To find the share of Li replaced by Na for which the lattice parameter a of Li2NbSbO6 (R3) is 5.185 Å (within 0.020 Å), I ran a series of PBE calculations in the unnamed plane-wave code. Only 0, 25, 50, 75 and 100 % can be used as settings.

Starting at 50 %, I obtain 5.372 Å. This is above the target, and a single run does not show which way to go, so I made a second run at 0 %. It gives 5.187 Å. This is within the tolerance of the target, so I stopped the search here.